We ask what share of Ag replaced by Au brings the lattice parameter c of Ag (P6_3/mmc) to 9.3689 Å, allowing a deviation of 0.0004 Å. The answer is sought through calculations with PBEsol in VASP 6.6.1. At our disposal are runs at the settings 0, 2.78, 6.25 and 25 % and at no others, and it is within this set that the answer has to be found.

We begin at 0 %, where the calculation gives 9.3348 Å. The search began at an end of the available settings, where the result proved too low. With every remaining option on the opposite side, the natural next step was 2.78 %, and it produced 9.3605 Å.

Moving on in the same direction, as the last step did not go far enough, we reach 6.25 %, where the calculation gives 9.3675 Å. The direction was right but the step too small, so the next run is made further on, at 25 %, and gives 9.3697 Å. No available setting gives a result within the tolerance. The target 9.3689 Å falls between the results for the neighbouring settings 6.25 % and 25 %, yet both remain too far from it. Of these, 25 % comes closest, at 9.3697 Å. Interpolating linearly between them, the target would be reached near 18.2 %.